The density of states near the Fermi level of SrCaRu2O6 (I-42m) as a function of strain along [100] under uniaxial stress: search for the target value

For SrCaRu2O6 (I-42m), the strain along [100] under uniaxial stress giving a density of states near the Fermi level of 0.810 states/eV per atom within 0.005 states/eV per atom is located with r2SCAN calculations in GPAW 26.7.0. Calculations can be carried out only at -2, -1, 0, +1 and +2 %.

The calculation at -1 % yields 0.833 states/eV per atom. Too high. A second run at +1 % is needed to establish the direction and gives 0.782 states/eV per atom. A straight line through the last two runs reaches the target at about -0.1 %. The nearest available setting is 0 %, which gives 0.807 states/eV per atom. This result lies within the tolerance of the target value, so no further runs were made.

All runs described above are listed below in the order in which they were made.

```
strain (%)  DOS within 0.2 eV of the Fermi level (states/eV per atom)
-1                                                              0.833
1                                                               0.782
0                                                               0.807
```